Calculations with LDA in the unnamed code were used to find the strain along [001] under uniaxial stress at which the volume per atom of AlCu (C2/m) came to 13.10 Å³, to within 0.01 Å³. Runs were available for -1.2, 0, +1.2 and +2.4 %, and only for these.

Starting at 0 %, the calculation returned 13.18 Å³.

The value so far was too high. Because stretching a crystal usually gives it more volume, the next run used −1.2 %, which gave 13.11 Å³. This lay close enough to 13.10 Å³, and the search was ended after two runs.